The task is to find, among 11 crystals that contain indium, a crystal with a minimum direct gap of 2.54 eV, within 0.10 eV. Candidates are calculated one after another with PBEsol0 in the unnamed code. The crystal structures had been relaxed with r2SCAN before these calculations. The table below lists the candidates together with their mean atomic mass, which is already known.

| candidate | structure | mean atomic mass (u) |
|---|---|---|
| TaInO4 | Cmmm | 60 |
| GaInP2 | Pmn2_1 | 62 |
| InPO4 | Cmmm | 35 |
| VInO4 | Cmmm | 38 |
| In2Ge2O7 | Fd-3m | 44 |
| Ba3In2Te3O3 | Imm2 | 97 |
| Ba3In2Se3O3 | Imm2 | 84 |
| Ba3In2S3O3 | Imm2 | 71 |
| GaInSb2 | Pmn2_1 | 107 |
| InAsO4 | Cmmm | 42 |
| NbInO4 | Cmmm | 45 |

For crystals that contain indium, earlier results indicate that a higher mean atomic mass mostly goes with a smaller minimum direct gap, and the choice of candidates is guided by this. Starting with NbInO4, the minimum direct gap is found to be 4.28 eV. The value is above the target, which points to a higher mean atomic mass. Accordingly, Ba3In2Se3O3 (mean atomic mass 84 u) is calculated and gives 1.81 eV. A linear estimate from the last two results suggests a mean atomic mass of about 72 u. The closest remaining candidate is Ba3In2S3O3, at 71 u, which yields 2.56 eV. This crystal is therefore the one that was sought, and the search ends here.